### Finding the pressure that gives Ga2CdAs2 (Cmmm) the wanted density

Calculations with PBE+D3(BJ) in the unnamed code were used to determine the pressure for which Ga2CdAs2 (Cmmm) reaches a density of 7.12 g/cm³, within 0.03 g/cm³. The available runs are restricted to 0, 2, 4 and 6 GPa, and intermediate settings were not computed.

Starting at 0 GPa, we obtain 6.54 g/cm³. The value so far is too low, and since pressure raises the density, the next run moved to 2 GPa, which gave 6.75 g/cm³. A straight line through the last two runs reaches the target at about 5.5 GPa. The nearest available setting is 6 GPa, which gives 7.10 g/cm³. With this the target of 7.12 g/cm³ is met within the tolerance, and the search is complete.